Calculations with MACE-MPA-0+D3(BJ) in MACE 0.3.16 serve to determine the share of Al replaced by In at which Zn2Al3GaO8 (R-3m) reaches a maximum zone-centre vibration frequency of 645.05 cm⁻¹, within 7.00 cm⁻¹. The accessible settings are limited to 0, 33.3, 66.7 and 100 %, and no intermediate values can be run.

The search starts at 0 %, which gives 717.53 cm⁻¹.

With the first run at the end of the available range and its result too high, all remaining candidates lie on one side. 66.7 % is tried next and gives 624.01 cm⁻¹.

At 33.3 %, chosen between 0 % and 66.7 % because the target lies between their results, the run gives 661.17 cm⁻¹.

No setting meets the tolerance. The target of 645.05 cm⁻¹ lies between the results for 33.3 % and 66.7 %, which are neighbouring settings, but neither result is close enough. The closest is 33.3 %, with 661.17 cm⁻¹. A straight line between the two results reaches the target at about 48 %.